The biaxial strain in the (001) plane at which the Fermi velocity of HfRh3 (Cu3Au type) attains 4.47 ×10⁵ m/s, within 0.01 ×10⁵ m/s, was located by means of WC calculations in PySCF. The geometries were taken from earlier relaxations performed with PBEsol. Runs are available at -3.6, -2.4, -1.2 and 0 % and at no other settings.

The first run was performed at −2.4 % and gave 4.52 ×10⁵ m/s. The value is too high, and one point alone does not indicate the direction of the trend. A second run at −3.6 % gave 4.61 ×10⁵ m/s. A straight line through the last two points reaches the target at about −1.7 %. The nearest available setting is −1.2 %, which gave 4.47 ×10⁵ m/s. The result is within the tolerance, and no further runs were needed. In total the search took three runs.

The table below lists all runs described above in the order in which they were carried out.

| strain (%) | mean Fermi velocity (×10⁵ m/s) |
|---|---|
| −2.4 | 4.52 |
| −3.6 | 4.61 |
| −1.2 | 4.47 |